Among 11 crystals of space group Pmm2, we look for one whose effective hole mass equals 0.533 mₑ within 0.020 mₑ. The unnamed code calculates the effective hole mass at the PBEsol level for one candidate at a time. We already know the band gap of each candidate from earlier calculations, listed here.

```
candidate    band gap (eV)
Al3In3Sb5As           0.36
SrHfTiPbO6            2.40
Al5InAs6              1.17
Al5InSb6              0.97
ZrSiGe2O6             1.63
MgZn5Te6              1.34
MgZn5Se6              1.39
HfSnPb2O6             2.34
SrHfTiSnO6            1.53
BeCdSeS               1.51
Al5InP6               1.27
```

For crystals of space group Pmm2, earlier results link a larger band gap to a larger effective hole mass in most cases, and the search follows this trend.

The first candidate is Al5InSb6, with an effective hole mass of 0.166 mₑ.

Below target. Next comes SrHfTiPbO6, with a larger band gap (2.40 eV), and the result is 0.539 mₑ.

The result lies within the tolerance, so this is the crystal we look for, found after two runs.